## Selecting from crystals that contain hafnium by Young's modulus

The search covers 10 crystals that contain hafnium, with a Young's modulus of 78.2 GPa, within 10.0 GPa, as the aim. One candidate at a time is calculated with PET-OMat-S in UPET 0.3.1. The following table gives, for each candidate, the mean nearest-neighbour distance obtained in earlier calculations.

```
candidate   structure  mean nearest-neighbour distance (Å)
Li2HfCoP2       P-4m2                                2.527
Hf2Nb4B5           C2                                2.280
HfTiC2         P4/mmm                                2.247
Hf6VSiC4        P-6m2                                2.371
Hf4Ni7Ge6       Im-3m                                2.537
Zr3Hf      Cu3Au type                                3.193
Hf3Nb5N8         Pmm2                                2.232
HfTaNbN3       P2_1/m                                2.196
HfTiCuBi3        Pmm2                                2.934
ZrHf2BCN           Pc                                2.303
```

The choice is guided by earlier results for crystals that contain hafnium, in which the Young's modulus is mostly lower where the mean nearest-neighbour distance is larger. For HfTaNbN3, the first candidate, the Young's modulus comes out as 336.8 GPa. Since the result lies above the target, the next candidate should have a larger mean nearest-neighbour distance. The choice is HfTiCuBi3 (2.934 Å), giving 88.9 GPa. Since the result is too high, Zr3Hf is taken next, with its larger mean nearest-neighbour distance of 3.193 Å. It gives 85.5 GPa. This crystal matches the target, and the search ends here.